Worked solution: matching the band gap of Ta2O5 (Cmmm) by choice of biaxial strain in the (010) plane

Problem: at which biaxial strain in the (010) plane does the band gap of Ta2O5 (Cmmm) reach 4.051 eV, within 0.006 eV? I answer this with HSE06@PBE calculations in GPAW. The geometries come from a prior relaxation with LDA. The settings available to me are -1.5, -1, -0.5 and 0 %, and nothing in between.

At 0 % I obtain 4.006 eV. I began with the setting at the end of the range. The value there is too low, so the remaining candidates all lie on one side, and I continue with -1 %, which gives 4.095 eV. From the last two points, a straight line gives roughly -0.51 %. The closest setting I can use is -0.5 %, and it gives 4.051 eV. I am now within the tolerance of the target and stop after three runs.